Question: which of 11 crystals of space group P4mm that contain oxygen has a minimum direct gap of 1.548 eV, within 0.060 eV? The minimum direct gap is calculated for one candidate at a time, with optB88-vdW in CP2K 2026.2.

From previous calculations, the mean nearest-neighbour distance of each candidate is listed below.

```
candidate  mean nearest-neighbour distance (Å)
ZnGeSn2O4                                 2.13
PbTiO3                                    2.01
BaTiO3                                    2.10
CaSnO2                                    2.25
SrSnO2                                    2.32
BaSrTi2O6                                 2.09
ZnHgSn2O4                                 2.19
ZrTiPb2O6                                 2.09
BaSnO2                                    2.37
TiGeO3                                    1.93
GeSnO2                                    2.17
```

Earlier results for crystals of space group P4mm that contain oxygen show that those with a larger mean nearest-neighbour distance mostly have a smaller minimum direct gap. This guides the choice. Beginning with BaTiO3 gives 2.267 eV. The result is above target. Next comes CaSnO2, whose mean nearest-neighbour distance is larger at 2.25 Å, and it gives 1.887 eV. To bring the value down, SrSnO2 is chosen (mean nearest-neighbour distance 2.32 Å, larger). Result: 1.587 eV. That matches. Search done after three runs.